The question was at which thickness of a film with (010) faces the band gap of MgSiN2 (Pna2_1) reaches 3.00 eV, within 0.02 eV. It was answered by calculations with PBEsol in VASP. Only 6.5, 9.7, 12.9 and 16.2 Å are available as settings for these runs.

At 6.5 Å, the first run gave 2.67 eV. Since the first run already used an extreme setting and its value came out too low, the search could only continue in one direction. The next run was made at 9.7 Å, which gave 2.94 eV.

The direction was right but the step too short, so the search went on to 12.9 Å, which gave 3.01 eV. This agrees with the target of 3.00 eV within the tolerance. In total, three runs were made.